### Screening crystals of space group Pmm2 by mean nearest-neighbour distance

There are 13 crystals of space group Pmm2 to choose from, and the goal is a mean nearest-neighbour distance of 2.1120 Å within 0.0300 Å. Candidates are calculated in turn with r2SCAN in VASP 6.6.1.

The following list gives the mean atomic mass of each candidate, known in advance.

| candidate | mean atomic mass (u) |
|---|---|
| ZrHf2Al | 118.8 |
| Si2Ge3Sn2C | 65.4 |
| In2Au2SnSb | 144.0 |
| VMoN2 | 43.7 |
| In3Sb2P | 103.2 |
| AlIn5As5P | 83.9 |
| MgHf2Nb | 118.5 |
| TiNbW2Si4 | 77.6 |
| Al4Sb3P | 63.0 |
| Ni8SiGe3 | 59.6 |
| MgGeSeC | 47.0 |
| TaNbCN | 75.0 |
| TaNb3As2N2 | 79.7 |

Earlier results for crystals of space group Pmm2 show that those with a higher mean atomic mass mostly have a larger mean nearest-neighbour distance. That guides the choice of the next candidate.

Starting with Si2Ge3Sn2C, the calculated mean nearest-neighbour distance is 2.2488 Å.

The last result lies above the target. Going to a lower mean atomic mass, the choice is MgGeSeC with 47.0 u, giving 2.1460 Å.

Too high. The next candidate is VMoN2, whose mean atomic mass is lower at 43.7 u, and it gives 2.1071 Å.

The value is acceptably close to 2.1120 Å, which makes this crystal the answer.